Calculations with MEAM in LAMMPS 22 Jul 2025 are used to determine the pressure at which the volume per atom of Cu3Pd (P4/mmm) equals 11.72 Å³, within a tolerance of 0.02 Å³. Each run must use one of the following settings: 0, 1.5, 3 and 4.5 GPa.

The first run, at 1.5 GPa, gives 11.92 Å³. Because the current value is too high and pressure lowers the volume per atom, the setting is moved accordingly. The run at 4.5 GPa gives 11.72 Å³. This agrees with the target of 11.72 Å³ within the tolerance, which concludes the search after two runs.